Our question: which of 8 crystals that contain niobium has a refractive index of 2.57, within 0.01? We calculate the refractive index for one candidate at a time, with AM05 in VASP 6.6.1. The crystal structures were relaxed beforehand, with r2SCAN.

Earlier calculations give the band gap of each candidate. They are listed below.

| candidate | band gap (eV) |
|---|---|
| CsKNb2O6 (R3m) | 2.79 |
| TaNbBi2O8 (P2) | 2.34 |
| KLiNb2O6 (R3m) | 2.54 |
| NbBiO4 (P2/c) | 2.21 |
| Sc2TaNbO8 (P2) | 3.64 |
| TaNbGa2O8 (P2) | 3.19 |
| RbKNb2O6 (R3m) | 2.45 |
| LiNbO2 (P6_3/mmc) | 1.62 |

We can use a trend seen in crystals that contain niobium. Those with a larger band gap mostly have a lower refractive index.

We start with CsKNb2O6. The result is 2.24.

With the result below the target, the search moved to NbBiO4, whose band gap is smaller at 2.21 eV, and obtained 2.63.

Draw a straight line through the last two results. It puts the target at a band gap of about 2.30 eV. Of the candidates left, TaNbBi2O8 comes nearest, at 2.34 eV. It gives 2.57.

That is our crystal. In total we made three runs.